**Search over share of Zn replaced by Cd for a prescribed lattice parameter b in MgZnSeS (R3m)**

Calculations with PBE in VASP were used to find the share of Zn replaced by Cd that brings the lattice parameter b of MgZnSeS (R3m) to 4.089 Å within 0.009 Å. The computed settings are restricted to 0, 33.3, 66.7 and 100 %.

The initial calculation at 100 % yields 4.219 Å. A value that is too high at the very end of the range leaves only the settings on one side to be tried, and the search accordingly moved to 66.7 %, where the result was 4.160 Å. From a straight line through the previous two runs, the target is expected at about 27 %. The next run was therefore made at 33.3 % and gives 4.095 Å. With this result inside the tolerance, the search is complete. It required three runs.